Which of 10 crystals of space group C2/m has a minimum direct gap of 2.817 eV, within 0.070 eV? We calculate the minimum direct gap one candidate at a time with PBEsol in VASP.

The mean atomic mass of each candidate is already known and listed below.

| candidate | mean atomic mass (u) |
|---|---|
| BaMg2Hg3O6 | 74 |
| AlGaAg2O4 | 47 |
| Na2MgGeO4 | 26 |
| CdPb5S6 | 112 |
| Ti2SiGeO8 | 27 |
| Na2Ag3Cl5 | 55 |
| Bi4PClO4 | 97 |
| Y6ScGaN8 | 48 |
| CdPb3Se4 | 131 |
| Pb6SeS5 | 124 |

Guided by earlier results for crystals of space group C2/m, in which the minimum direct gap is mostly smaller where the mean atomic mass is higher, the search proceeds accordingly.

Starting with Na2Ag3Cl5, we obtain a minimum direct gap of 1.703 eV.

Since the value lies below the target, we choose Ti2SiGeO8, a crystal with a lower mean atomic mass (27 u). It returns 1.127 eV.

Contrary to the expected trend, Ti2SiGeO8 moves the result away from the target. The mean atomic mass is clearly not the whole story. Since the value lies below the target, we choose Na2MgGeO4, a crystal with a lower mean atomic mass (26 u). It returns 2.799 eV.

The target is reached by Na2MgGeO4 at 2.799 eV, after three runs.